For VMoSi3Ge (Amm2), the task is to tune the pressure until the volume per atom is 13.20 Å³ to within 0.02 Å³. The calculations were done with r2SCAN in GPAW. Runs are limited to 0, 1.5, 3 and 4.5 GPa, and no other settings are available.

First run: 1.5 GPa, giving 13.40 Å³.

As the value is too high and pressure lowers the volume per atom, the search shifts to 4.5 GPa. That run gave 13.20 Å³. Good enough, as it's inside the tolerance, and the search ends there.